The band gap of BiTeCl (P6_3mc) is to reach 0.4 eV, within 0.1 eV, by choice of the number of layers. Runs use r2SCAN in VASP 6.6.1. Before these calculations, each structure was relaxed with PBE+D3(BJ). Runs are possible only at the following settings: 1, 2, 3 and 4 layers.

The search starts at 1 layer, with a result of 2.2 eV. Because the first run, at the end of the range, already came out too high, the search moves to the remaining side and continues with 2 layers: 1.3 eV. The last step went the right way but not far enough. At 3 layers the result is 0.4 eV. The result is within the tolerance, and the search stops.